Suppose we need the density of TaNbC2 (P4/mmm) to be 10.886 g/cm³, within 0.030 g/cm³. Calculations with PBEsol in VASP tell us which biaxial strain in the (110) plane achieves this. Calculations are available only at the following settings: -1, 0, +1 and +2 %.

At 0 %, the first run gives 11.260 g/cm³. With the result too high, we can rely on a simple physical fact: stretching a crystal usually lowers its density. The setting that this suggests next is +1 %, and it gives 11.079 g/cm³. The last two runs, joined by a straight line, suggest about +2.1 %. We therefore try +2 %, the nearest available setting, which gives 10.905 g/cm³. This is within the tolerance, so the search ends here after three runs.